Screening crystals of space group Imm2 by band gap

Which of 12 crystals of space group Imm2 comes to a band gap of 1.172 eV, within 0.080 eV, is found by calculating the candidates one after another with LDA in GPAW. These calculations start from structures that had already been relaxed, using PBEsol rather than the method applied here. The following table shows the mean atomic mass of each candidate, a property available before the search begins.

```
candidate   mean atomic mass (u)
AlGa2As2P                     58
Nb2CrCN2                      46
ZrHfSnPbO6                    69
Al2GaP2N                      33
Al2GaP3                       36
GaIn2As3                      87
Zn2CdSeS2                     64
AlGa2As3                      65
Zn2BeSeS2                     47
Co2CuRu                       71
GaIn2Sb2P                     96
BaSrTi2O6                     42
```

Previous results for crystals of space group Imm2 point to a pattern. Those with a higher mean atomic mass tend to have a smaller band gap, and this pattern steers the search. The first candidate is Zn2CdSeS2, whose band gap comes out at 1.045 eV. Since the value falls short, the search moves to AlGa2As2P, whose mean atomic mass of 58 u is lower. It gives 1.173 eV. This is close enough to the target of 1.172 eV, so this crystal is the one the search was looking for, found after two runs.